Tuning the mean nearest-neighbour distance of SiC (wurtzite) by biaxial strain in the (0001) plane

This search concerned the biaxial strain in the (0001) plane needed for SiC (wurtzite) to reach a mean nearest-neighbour distance of 1.899 Å, within 0.001 Å. The mean nearest-neighbour distance was calculated with PBEsol+D3(BJ), using SIESTA 5.4.2. Runs could be performed only at 0, +1, +2 and +3 %.

The first value obtained, at 0 %, was 1.881 Å.

At this stage the result was too low. It is known that stretching a crystal usually moves its atoms apart, so the search moved to +2 %. There the value was 1.899 Å. That value was close enough to 1.899 Å, and no further runs were made. In total the search took two runs.